We want a crystal with a formation energy of −0.678 eV/atom, within 0.010 eV/atom, from a list of 8 crystals that contain indium. Method: revPBE+D3(BJ), program: VASP 6.6.1, one candidate per run.

For guidance, the mean atomic mass of each candidate, already known:

| candidate | mean atomic mass (u) |
|---|---|
| Al2Ga3InN6 (P3m1) | 38.5 |
| Al2Ga3InP6 (P3m1) | 47.0 |
| Al2Ga3InAs6 (P3m1) | 69.0 |
| In2AuSb3 (P-3m1) | 132.0 |
| In3Sb2As (Imm2) | 110.5 |
| AlInBiP (Pmm2) | 95.4 |
| Al2Ga3InSb6 (P3m1) | 92.4 |
| In2SbAs (R3m) | 106.6 |

Among crystals that contain indium, a higher mean atomic mass mostly goes with a higher formation energy in earlier results. We use that to guide the choice.

Al2Ga3InSb6 goes first and gives −0.024 eV/atom. The last result is above the target, so the search moves to a lower mean atomic mass. Al2Ga3InN6, with 38.5 u, gives −0.677 eV/atom. That matches −0.678 eV/atom within the tolerance, so this is our crystal.